### Strain along [001] under uniaxial stress as a control on the volume per atom of Si (diamond)

Using PBEsol in VASP, we look for the strain along [001] under uniaxial stress that brings the volume per atom of Si (diamond) to 20.16 Å³, allowing a tolerance of 0.02 Å³. No settings other than -2, -1, 0, +1 and +2 % were considered in the runs.

A first calculation at 0 % gives a value of 20.07 Å³. The current value is too low, and the physics offers a clear guide here: stretching a crystal usually gives it more volume. Following this, the search turns to +2 %, where the value is 20.25 Å³. A linear estimate from the last two results places the target near +1.0 %. We therefore run at +1 %, the closest available setting, and obtain 20.16 Å³. That result is close enough to the target, so no further runs are needed. In total the search took three runs.